The target was an ionisation energy of 4.37 eV, within 0.03 eV, for Ge (P6_3/mmc), to be reached by choosing the thickness of a hydrogen-capped film with (10-10) faces. The calculations were done with PBE in CP2K 2026.2. All crystal structures came from an earlier relaxation with PBEsol. No runs were possible at settings other than 3.5, 6.9, 10.4 and 13.8 Å.

The first run, at 6.9 Å, gave 3.96 eV.

The value was below the target. With only one run the direction was unknown, so a second run followed at 3.5 Å, giving 4.35 eV. This met the target within the tolerance. In all, two runs were made.